Finding a crystal with a chosen longitudinal speed of sound among crystals of space group P3m1

Among 13 crystals of space group P3m1, I looked for one with a longitudinal speed of sound of 6.7 km/s, within 0.1 km/s. I calculated the longitudinal speed of sound with MACE-MPA-0 in MACE 0.3.16, one candidate at a time.

Earlier calculations give the mean nearest-neighbour distance for all candidates. I list them below.

| candidate | mean nearest-neighbour distance (Å) |
|---|---|
| Zn5CdO6 | 2.0163 |
| Zn4Te2SeS | 2.5132 |
| Mg4SiSn3N8 | 1.9560 |
| Al7Si7Ge2 | 2.4384 |
| TaAlN2 | 1.9325 |
| Co10NiCu | 2.4653 |
| In3AsP2 | 2.5975 |
| NiPdPt | 2.6187 |
| CdHg2Se3 | 2.7095 |
| Si7SnC8 | 1.9109 |
| FeNi2Rh | 2.5453 |
| CoNi2Cu | 2.4768 |
| AlGa2SbN2 | 2.0899 |

Among crystals of space group P3m1, the earlier calculations mostly pair a larger mean nearest-neighbour distance with a lower longitudinal speed of sound. I applied this rule only to crystals of space group P3m1 when choosing the next candidate. The first candidate was In3AsP2. Its longitudinal speed of sound came out as 4.5 km/s. The result was below the target, so the next run was AlGa2SbN2, with its smaller mean nearest-neighbour distance of 2.0899 Å. It gave 4.4 km/s. The result for AlGa2SbN2 moved away from the target, against the rule of thumb, so the mean nearest-neighbour distance is not all that counts here. I carried on with the search regardless. To bring the value up, I turned to a crystal with a smaller mean nearest-neighbour distance. That was Si7SnC8, at 1.9109 Å, which gave 10.1 km/s. A straight line through the last two results puts the target at a mean nearest-neighbour distance of about 2.0177 Å. Of the candidates left, Zn5CdO6 comes nearest with 2.0163 Å, and it gave 5.4 km/s. A linear estimate from the last two results points to a mean nearest-neighbour distance of about 1.9871 Å. Among those left, Mg4SiSn3N8 with 1.9560 Å comes closest, and its result was 6.7 km/s. Since this result is within the tolerance, I stopped here. This is the crystal the search was for.